Crystals that contain arsenic: looking for a chosen band gap

This search covers 15 crystals that contain arsenic. The goal is a band gap of 0.8 eV within 0.1 eV, and we calculate candidates one at a time using G0W0@PBE in VASP. Before these calculations, all structures were relaxed with PBEsol.

For every candidate, the mean atomic mass is known in advance. Here they are:

| candidate | structure | mean atomic mass (u) |
|---|---|---|
| GaB3As4 | P-43m | 50.23 |
| B2SbAs | P3m1 | 54.58 |
| Al2GaInAs3P | Amm2 | 61.78 |
| K4HgAsP | R3m | 66.13 |
| AlGaInAs3 | P3m1 | 72.72 |
| LiAsSe2 | Cm | 59.95 |
| NaAsF6 | Fm-3m | 26.49 |
| Al4As3P | R3m | 45.46 |
| BaMg2As2 | P-3m1 | 67.16 |
| In4AsP3 | Cm | 78.39 |
| InAsO4 | I4_1/a | 42.29 |
| Al2Ga2SbAs3 | C2 | 67.49 |
| LiBeAs | P4/nmm | 30.29 |
| Al5GaAsPN4 | P3 | 30.55 |
| AlGa3As2P2 | Cm | 55.99 |

For crystals that contain arsenic, earlier calculations suggest that the mean atomic mass and the band gap tend to move in opposite directions: a higher mean atomic mass mostly means a smaller band gap. That guides which candidate to try.

The search begins with B2SbAs. Its band gap is 1.1 eV.

The value lies above the target, and AlGa3As2P2, whose mean atomic mass of 55.99 u is higher, is tried next. The result is 2.1 eV.

This time the rule of thumb did not hold: AlGa3As2P2 took us further from the target. So the mean atomic mass is not all that matters here. The search goes on. Being too high, this points towards a higher mean atomic mass. The candidate BaMg2As2, with a mean atomic mass of 67.16 u, gives 1.7 eV.

Being too high, this points towards a higher mean atomic mass. The candidate AlGaInAs3, with a mean atomic mass of 72.72 u, gives 0.9 eV.

This is the crystal we were looking for, so the search stops here.